**Finding a given surface energy among films with (10-10) faces**

Among 9 films with (10-10) faces, the aim is one with a surface energy of 1.21 J/m², within 0.07 J/m². Candidates are calculated one after another with r2SCAN in VASP 6.6.1. For each candidate, the mean nearest-neighbour distance is known from previous calculations:

```
candidate,crystal structure,film,mean nearest-neighbour distance (Å)
MgAl2AgAu2(10-10),P-3m1,11.6 Å,2.64
AlN(10-10),wurtzite,16.2 Å,1.85
InAuO2(10-10),R-3m,5.7 Å,2.02
MgZn2(10-10),P6_3/mmc,8.9 Å,2.69
SiO2(10-10),R32,4.6 Å,1.60
Ta5NbN6(10-10),P-62m,4.5 Å,2.00
InSb(10-10),wurtzite,4.0 Å,2.81
RhB(10-10),NiAs type,8.7 Å,2.09
HfAlNi(10-10),P-62m,5.9 Å,2.51
```

Earlier results for films with (10-10) faces point to a rule that holds for most of them: a larger mean nearest-neighbour distance goes with a lower surface energy. The candidates were picked on that basis.

The first candidate is HfAlNi(10-10), with a surface energy of 2.45 J/m².

The result is above the target, so I took InSb(10-10), with a larger mean nearest-neighbour distance of 2.81 Å. It gives 0.35 J/m².

A linear estimate through the last two results puts the mean nearest-neighbour distance at about 2.69 Å. The nearest remaining crystal, MgZn2(10-10) at 2.69 Å, gives 0.90 J/m².

The linear estimate from the last two results is a mean nearest-neighbour distance of about 2.62 Å. The closest remaining candidate is MgAl2AgAu2(10-10), at 2.64 Å, giving 1.20 J/m².

This is the crystal in question. The search is finished after four runs.